Goal: a shear modulus of 145 GPa, within 2 GPa, among 15 crystals that contain gallium. Candidates are run singly with MACE-MPA-0 in MACE.

The table lists the mean nearest-neighbour distance of every candidate, taken from earlier calculations.

| candidate | mean nearest-neighbour distance (Å) |
|---|---|
| AlGaIn2As4 (P-42m) | 2.545 |
| Cr4AlGaB4 (Cmmm) | 2.029 |
| YSc2Ga4InN8 (I-4m2) | 2.040 |
| AlGa3Sb2As2 (R3m) | 2.552 |
| GaFe6Ge2 (P-62m) | 2.464 |
| GaAlAs2 (P3m1) | 2.482 |
| Sc2GaN3 (P-6m2) | 2.103 |
| Ga5Sb2As2P (Cm) | 2.489 |
| Li2GaInO4 (P2/m) | 2.110 |
| GaInAg2TeSe3 (P1) | 2.569 |
| GaPd5P (P4/mmm) | 2.531 |
| ScTaGa2Ni2 (Pmc2_1) | 2.508 |
| Al2GaIn2As2P3 (Pm) | 2.458 |
| GaInCu2O4 (P2/m) | 1.919 |
| Ga3SbAsP (Imm2) | 2.481 |

The choice is guided by earlier results for crystals that contain gallium: where the mean nearest-neighbour distance is larger, the shear modulus is mostly lower.

First run: Sc2GaN3, giving 69 GPa. The value is too low. Cr4AlGaB4, whose mean nearest-neighbour distance is smaller at 2.029 Å, gives 145 GPa. This is close enough to 145 GPa. The crystal sought has been found after two runs.